# Controlling the volume per atom of Pd5Pt3 (Cmm2) with the biaxial strain in the (001) plane

Our aim is a volume per atom of 14.56 Å³ for Pd5Pt3 (Cmm2), within 0.02 Å³, by choosing the biaxial strain in the (001) plane. We find the right setting through PBEsol calculations done with VASP. For this question, results are available only for -1, 0, +1 and +2 %.

At 0 %, the first calculation yields 14.68 Å³.
We know that stretching a crystal usually gives it more volume. With the current value too high, this points to -1 % as the next setting, and the run there gives 14.57 Å³.
That lies close enough to the target of 14.56 Å³, and the search is complete after two runs.